### TaW2Mo2 (C2/m): biaxial strain in the (001) plane required for a target density

Search over the biaxial strain in the (001) plane for TaW2Mo2 (C2/m), target density 14.90 g/cm³, tolerance 0.02 g/cm³. Method PET-OMat-S, program UPET 0.3.1. Settings that can be run are limited to -0.8, 0, +0.8 and +1.6 %.

At 0 % the first run gives 15.03 g/cm³. Value too high at this point. Because stretching a crystal usually lowers its density, the correction points toward +0.8 %. Run at +0.8 %: 14.91 g/cm³. The target was 14.90 g/cm³, and this result is within tolerance. Done.